The task was to set the biaxial strain in the (11-20) plane so that MgSiO3 (R-3) had a mean nearest-neighbour distance of 1.8189 Å, within 0.0020 Å. Calculations with PBEsol in VASP 6.6.1 answered it. Runs were possible only at -3, -1.5, 0, +1.5 and +3 %.

At +3 %, the first run gave 1.8306 Å.

We had a value that was too high. The physics was clear: stretching a crystal usually moves its atoms apart. So 0 % came next. Its result was 1.8178 Å. This lay within the tolerance of the target, so we stopped.